Sought: the pressure that gives ScRu (CsCl type) a volume per atom of 14.785 Å³ ± 0.060 Å³. Method: PBEsol. Program: VASP. Calculations are available only at 0, 4, 8, 12 and 16 GPa.

Run 1: 0 GPa, result 15.913 Å³. The result is too high. The next setting, 4 GPa, was taken on the side indicated by the fact that pressure lowers the volume per atom. It gave 15.533 Å³. A straight line through the last two results puts the target near 11.9 GPa. At 12 GPa, the nearest setting available, the value is 14.886 Å³. Since the change was in the right sense but too small, 16 GPa is tried next, giving 14.608 Å³. Between the adjacent settings 12 GPa and 16 GPa the result passes the target 14.785 Å³, but neither value is within the tolerance. The nearest result belongs to 12 GPa and is 14.886 Å³. Interpolating linearly, the target would be reached at about 13.5 GPa.